I tried to identify which of 8 sulfur vacancies in crystals that contain sulfur has a defect formation energy matching 1.809 eV within 0.080 eV. For this I ran PBE+D3(BJ) calculations in the unnamed plane-wave code, one candidate at a time.

From earlier calculations, I already knew the maximum shift of a host atom of each candidate. These values are listed here:

| candidate | crystal structure | defect | max. shift of a host atom (Å) |
|---|---|---|---|
| HfSnSe2S2 | P2/m | S vacancy, +0.5% biaxial strain in the (100) plane, cell of 23 atoms | 0.4 |
| TiNbS4 | P-6m2 | S vacancy (next to 3 Ti), cell of 23 atoms | 0.7 |
| WSeS | P-6m2 | S vacancy (site 2 of 2), cell of 47 atoms | 0.0 |
| HfTaSeS3 | P3m1 | S vacancy (site 1 of 3), cell of 23 atoms | 0.1 |
| Nb3SnS8 | Imm2 | S vacancy (site 3 of 4), cell of 23 atoms | 0.5 |
| TiReMo2S8 | Pmm2 | S vacancy (next to 1 Mo and 2 Ti), cell of 23 atoms | 0.3 |
| W3MoS8 | Pmm2 | S vacancy (site 4 of 4), cell of 23 atoms | 0.1 |
| HfSn3S8 | Cm | S vacancy (site 1 of 8), cell of 23 atoms | 0.6 |

Since earlier results for sulfur vacancies in crystals that contain sulfur show that a larger maximum shift of a host atom mostly means a lower defect formation energy, I used the maximum shift of a host atom to decide where to look next.

I started with the S vacancy in HfTaSeS3, which gave 3.910 eV. Because the result was too high, I looked for a larger maximum shift of a host atom and chose the S vacancy in TiNbS4 at 0.7 Å. I got 1.548 eV. From a linear estimate based on the last two results, the target should lie near a maximum shift of a host atom of 0.6 Å. The closest remaining candidate was the S vacancy in HfSn3S8, at 0.6 Å, which gave 1.790 eV. This crystal matches the target of 1.809 eV within the tolerance, which ended my search.